Problem: find the biaxial strain in the (001) plane for which the mean nearest-neighbour distance of NbMo (Cmmm) is 2.706 Å, within 0.003 Å. Method: calculations with LDA, carried out in VASP 6.6.1. Only the settings -3, -2, -1 and 0 % are available for the runs, so the answer has to be one of these.

A first run is made at 0 %, and it gives 2.739 Å.

The value so far is too high. Since stretching a crystal usually moves its atoms apart, the next setting to try is −2 %, which gives 2.704 Å.

This meets the target of 2.706 Å within the tolerance, and the search ends.